Take Si2P2O (Cmc2_1). We change its biaxial strain in the (001) plane until the strain normal to the plane is 0.4 %, within 0.1 %. The calculations are MACE-MPA-0, done in MACE. The catch is that runs exist for -2, -1, +1 and +2 % and for nothing in between.

First try: +1 %. That gives -0.3 %. The value came out too low. What we know is that a crystal that is stretched in a plane usually gets thinner across it. So -2 % is the sensible next step. It gives 0.8 %. Draw a straight line through the last two runs. It hits the target at about -0.9 %. The nearest setting we can use is -1 %, and it gives 0.4 %. That result falls inside the tolerance. The search ends here, with three runs in total.